The goal is a density of 4.660 g/cm³ for ScTi3C4 (Cmmm), give or take 0.020 g/cm³. The question is what biaxial strain in the (010) plane gets there. We use PBE calculations in SIESTA 5.4.2 to find out. Runs were possible at a fixed set of settings only. These were -3, -1.5, 0, +1.5 and +3 %.

The first run is at +1.5 %. It gives 4.457 g/cm³. The current value is too low. Here the physics helps, since stretching a crystal usually lowers its density. The next setting is therefore 0 %. It gives 4.560 g/cm³. A linear estimate from the last two results points to about -1.5 %. We run the closest setting, -1.5 %, and get 4.666 g/cm³. This is close enough to the target of 4.660 g/cm³. The search stops after three runs.